Our goal is a band gap on the k-point mesh of 1.4 eV, within 0.1 eV, among 17 crystals that contain germanium. We run PBE+U in VASP on one candidate at a time. A gap below 0.1 eV counts as zero.

Before starting, here is the mean atomic mass of every candidate, taken as known.

```
candidate     structure  mean atomic mass (u)
Rb4FeGe2O7          P-1                    47
CrCdGeO4           Pnma                    43
NaCoGe2O6          C222                    32
Gd2BeGe3           Fmmm                    90
Rb2Mn3Ge5O14         P1                    38
Eu2Ge5N8         Pmn2_1                    52
Mn2Ag2Ge2O7        Ama2                    45
NaVGe3O8            P-1                    32
EuRhGe            P2_13                   109
EuTiGe2            Cmmm                    86
Co2Ag2Ge2O7        Ama2                    45
Cd2FeGeO5        P4/nmm                    48
GdMnGe2O7          Cmme                    43
Eu3Pd6Ge2         Im-3m                   113
Ba2Ca2GdGe9         R3m                    83
BaEu2Rh4Ge16     I4/mmm                    88
MnFeGe2O6          C2/c                    35
```

Earlier results for crystals that contain germanium show that those with a higher mean atomic mass mostly have a smaller band gap on the k-point mesh. We use this to guide the choice.

The search begins with Mn2Ag2Ge2O7. Its band gap on the k-point mesh is 0.8 eV. To bring the result up, we choose NaCoGe2O6, whose mean atomic mass of 32 u is lower. Its result is 1.6 eV. The last two results give a linear estimate of about 35 u for the mean atomic mass. Of the crystals still left, MnFeGe2O6 is closest at 35 u. Its result is 1.5 eV. This crystal meets the target of 1.4 eV within the tolerance, so we stop after three runs.